Finding the biaxial strain in the (010) plane that gives Ga3InO6 (Cm) a chosen minimum direct gap

The aim is to find the biaxial strain in the (010) plane at which Ga3InO6 (Cm) has a minimum direct gap of 1.51 eV, within 0.02 eV. The runs were made with PBE in CP2K 2026.2. Runs are possible at 0, +1.5, +3 and +4.5 %, and not at any setting in between.

The result of the first run, at 0 %, is 1.61 eV.

The search began at the edge of the available settings, where the result came out too high. This leaves one direction open, and the run with +1.5 % gives 1.50 eV.

Since this falls within the tolerance, the search is complete after two runs.

Interpolated between the runs, the setting that gives exactly 1.51 eV is close to +1.36 %.